At what pressure does the Fermi velocity of PtSn (NiAs type) come to 9.978 ×10⁵ m/s, within 0.020 ×10⁵ m/s? This is answered by calculations with PBEsol, carried out in VASP. The settings covered by the runs are 0, 2, 4 and 6 GPa. No other settings can be checked with this data.

At 0 GPa, the first calculation gives 9.674 ×10⁵ m/s. The search started at one end of the available settings. That first value is too low, so the remaining candidates all lie on one side, and 4 GPa comes next. Its result is 9.915 ×10⁵ m/s. The last step went the right way but not far enough, so the next run is at 6 GPa, further on. It gives 10.031 ×10⁵ m/s. No available setting gives a result close enough to 9.978 ×10⁵ m/s. The target lies between the results of two neighbouring settings, 4 GPa and 6 GPa, and neither is within the tolerance. 6 GPa comes closest, with 10.031 ×10⁵ m/s. On a straight line between the two results, the target falls at about 5.1 GPa.